CrSiTe3 (single layer): finding the share of Te replaced by S that gives the wanted maximum atomic spin moment

We look for the share of Te replaced by S at which the maximum atomic spin moment of CrSiTe3 (single layer) reaches 2.880 μB, within 0.007 μB, and answer this with WC calculations in GPAW. A relaxation with PBE provides the crystal structures for these calculations. We restrict the search to 0, 16.7, 66.7, 83.3 and 100 %, since the setup allows runs at these settings only.

Our first run uses 66.7 % and returns 2.788 μB.
This is too low, and one run does not show which way to go, so we make a second run at 16.7 %. It gives 2.862 μB.
Drawing a straight line through the last two results, we expect the target at about 5 %. The closest setting we can use is 0 %, which gives 2.880 μB.
The result matches 2.880 μB within the tolerance, and the search stops after three runs.